In this exercise we look for the biaxial strain in its plane at which ReMoSeS3 (single layer) has a film height of 3.456 Å, within 0.005 Å. The calculations are done with PBE in VASP 6.6.1. Only the settings -1, -0.5, 0, +0.5 and +1 % are open to calculation, so the search proceeds over this list alone.

Our first run is made at 0 %, and it gives 3.436 Å.

This is too low, and a single run does not tell us which way to go, so we make a second run at +0.5 %. It gives 3.409 Å.

A linear estimate from the last two points puts the target at roughly −0.37 %, so the next run is at −0.5 %, the nearest setting we can use. It yields 3.456 Å.

This falls within the tolerance, and with it the search ends after three runs in all.

The following table brings the runs together in the order in which they were made, so the steps of the exercise can be followed at a glance.

```
strain (%)  height (Å)
0                3.436
0.5              3.409
−0.5             3.456
```